Crystals of space group R3m: search for a given elastic constant C33

Goal: find among 11 crystals of space group R3m a crystal whose elastic constant C33 is 128.8 GPa, within 10.0 GPa. Each candidate was calculated separately with PET-OMat-S in UPET. The table below lists the volume per atom of each candidate, taken from earlier calculations.

| candidate | volume per atom (Å³) |
|---|---|
| CdCuSe2 | 24.86 |
| HfTa4W2C7 | 11.17 |
| Cd5TeSeS3 | 28.76 |
| CrCuAsBr | 20.67 |
| Pb4TeSe2S | 30.54 |
| Cu5TeSe2S2 | 20.16 |
| ZrNbMoC2 | 13.34 |
| Si2Ge7Sn | 24.27 |
| CrMoCN | 9.60 |
| Al4BSb2As3 | 24.25 |
| Ni4AgPdSn2 | 14.67 |

Earlier results had shown that, for crystals of space group R3m, the volume per atom and elastic constant C33 mostly move in opposite directions, a larger volume per atom going with a lower elastic constant C33. This informed the choice.

We started with Cd5TeSeS3, which gave 79.6 GPa. The value was below the target. We moved to a smaller volume per atom and took CdCuSe2 (24.86 Å³), which gave 81.2 GPa. The result fell short of the target, so we went to Al4BSb2As3, whose volume per atom of 24.25 Å³ is smaller. It gave 136.7 GPa. That matched the target of 128.8 GPa, and no further crystals were checked.